# A crystal with a chosen work function among films that contain strontium

Which of these 16 films that contain strontium comes to a work function of 2.6 eV, within 0.1 eV? Each is calculated in turn with PBEsol using GPAW.

The candidates and their mean nearest-neighbour distances, as found in earlier calculations, are these:

```
candidate         crystal structure                     film  mean nearest-neighbour distance (Å)
Sr2Ca3Si5(001)                    –  10 Å, Sr at the surface                                 2.74
SrRu2As2(100)                I4/mmm                    6.3 Å                                 2.56
SrMn2As2(11-20)               P-3m1                    5.9 Å                                 2.50
SrB6(110)                     Pm-3m                   14.8 Å                                 1.88
SrHf5(110)                     P2/m                    5.6 Å                                 2.90
SrSi2(11-20)              CdI2 type                    7.9 Å                                 2.69
Sr5Ga2Si8(001)                    –   8 Å, Ga at the surface                                 2.66
Sr2Tl3Bi3(111)                    –  12 Å, Tl at the surface                                 3.36
SrYAl4Si4(11-20)                  –    8 Å, Y at the surface                                 2.60
SrPtGe3(100)                   I4mm                    4.5 Å                                 2.65
Sr5Si8Ge2(001)                    –   8 Å, Ge at the surface                                 2.65
SrCu2As2(100)                I4/mmm                    6.2 Å                                 2.54
Sr2Ca5(110)                       –  14 Å, Sr at the surface                                 3.82
SrSnP(100)                   P4/nmm                    6.5 Å                                 2.62
Sr2Ge(010)                     Pnma                    5.1 Å                                 3.05
SrPd2Ge2(100)                I4/mmm                    8.7 Å                                 2.61
```

The choice of candidate follows a pattern seen earlier for films that contain strontium. Where the mean nearest-neighbour distance is larger, the work function is mostly smaller.

1. Starting with Sr2Tl3Bi3(111), we obtain a work function of 3.2 eV.
2. The last value is too high. A larger mean nearest-neighbour distance points to Sr2Ca5(110), at 3.82 Å, which gives 2.6 eV.

Its value matches the target of 2.6 eV within the tolerance, so this is the crystal the search looked for.